This search asks which biaxial strain in the (0001) plane gives SrBiAsO6 (P312) a volume per atom of 13.896 Å³, to within 0.030 Å³. Each step is an r2SCAN+D3(BJ) calculation in the unnamed plane-wave code. Only the settings -2.4, -1.2, 0, +1.2 and +2.4 % are available for calculation.

Starting at 0 %, we get 14.063 Å³. The current value is too high. It is known that stretching a crystal usually gives it more volume, so the search shifts to -2.4 % and finds 13.718 Å³. A linear estimate from the last two results points to about -1.2 %. We run the closest setting, -1.2 %, and get 13.892 Å³. That is within the tolerance, so the search stops here.